### Finding the biaxial strain in the (11-20) plane that gives ZnCdTeSe (P3m1) a chosen volume per atom

At which biaxial strain in the (11-20) plane does the volume per atom of ZnCdTeSe (P3m1) equal 28.35 Å³, within 0.04 Å³? Calculations with PET-OMAD-S in UPET 0.3.1 settle it. Only -1, 0, +1 and +2 % can be used. Other settings are not available for runs.

The opening run uses 0 %. It yields 28.09 Å³. The value so far is too low. It is known that stretching a crystal usually gives it more volume. The next setting is therefore +2 %. It gives 28.70 Å³.

The last two runs suggest, on a straight line, a setting of about +0.9 %. The nearest available one is +1 %. At +1 %, the value is 28.38 Å³. The result meets the target of 28.35 Å³ within the tolerance. The search stops after three runs.

Below is the full list of runs. The rows follow the order of the calculations.

```
strain (%),volume per atom (Å³)
0,28.09
2,28.70
1,28.38
```